For CsCl (CsCl type), a maximum zone-centre vibration frequency of 109 cm⁻¹ is wanted, within 2 cm⁻¹. The share of Cl replaced by Br that gives it is found from PBEsol calculations in the unnamed plane-wave code. Calculations can be carried out at 0, 25, 50, 75 and 100 %, and at no other settings.

The starting point is 75 %. There, 87 cm⁻¹ is found. Too low a value is obtained. One run does not show the direction. A second run is therefore made at 50 %, with 98 cm⁻¹. From a linear estimate, the target is expected near 25 %. So 25 % is used, as the closest setting. The result is 106 cm⁻¹. The last step went the right way, but not far enough. So 0 % is tried, further on. It gives 115 cm⁻¹. The target of 109 cm⁻¹ is bracketed by 0 % and 25 %. These settings are neighbours, so nothing lies between them. Neither result is within the tolerance. 25 % gives the closest value, 106 cm⁻¹. The estimate from a straight line between the two is about 17 %.